The question addressed was which of 12 crystals of space group P-4m2 would have an isotopically pure lattice thermal conductivity at 300 K of 15.34 W/(m K) with a tolerance of 2.00 W/(m K). Calculations with PET-OMAD-S in UPET were performed on one candidate at a time. Values of the Debye temperature for each candidate were available from earlier calculations and are listed in the following table.

| candidate | elastic Debye temperature (K) |
|---|---|
| GaInAs2 | 261.0 |
| AlGa2InAs4 | 288.9 |
| ScAl2Ga3N6 | 602.4 |
| Al3InSb2As2 | 279.0 |
| Be4Te3Se | 347.4 |
| CuInS2 | 268.6 |
| In2SbP | 223.9 |
| ScInN2 | 390.5 |
| HgZnTe2 | 163.6 |
| Cd2TeS | 177.2 |
| Be2TeS | 436.0 |
| AlGa2InP4 | 372.6 |

Earlier work on crystals of space group P-4m2 had shown a general tendency for a higher Debye temperature to accompany a higher isotopically pure lattice thermal conductivity at 300 K, and the search followed this tendency. Be2TeS was calculated first, and its isotopically pure lattice thermal conductivity at 300 K was found to be 66.87 W/(m K). Being too high, the result led to the choice of In2SbP, a crystal with a lower Debye temperature of 223.9 K, which yielded 11.76 W/(m K). A straight line through the last two results put the target at a Debye temperature of about 237.7 K. Of the candidates left, GaInAs2 came nearest, at 261.0 K, and it gave 15.74 W/(m K). The crystal was therefore the one sought, and the search concluded.